To find the thickness of a hydrogen-capped film with (110) faces that brings the band gap of SiC (zinc blende) to 1.73 eV (within 0.04 eV), I ran a series of LDA calculations with VASP. The crystal structures were relaxed beforehand with PBE, not with the method used for these values. For this one, runs can be done at 6.2, 9.3, 12.4 and 15.5 Å and nowhere in between.

At 9.3 Å the result is 1.96 eV.

Too high, but a single run doesn't show the trend. A second run at 15.5 Å gives 1.63 eV.

Between 9.3 Å and 15.5 Å the value crosses the target, so 12.4 Å is next. It comes out at 1.75 eV.

That meets the target within the tolerance, and the search ends here.